The target is a lattice parameter a of 5.029 Å for ScAlO3 (R3c), with a tolerance of 0.002 Å. We vary the pressure and calculate each setting with rigid-ion Morse in LAMMPS. Keep in mind that calculations can be run only at 0, 2, 4 and 6 GPa, so the answer has to be one of these settings.

The search begins at 0 GPa, with a result of 5.054 Å.

The result so far is too high, and pressure usually shortens the lattice parameters. On that basis the search continues with 4 GPa, which returns 5.030 Å.

This meets the target of 5.029 Å within the tolerance, so no further runs are needed.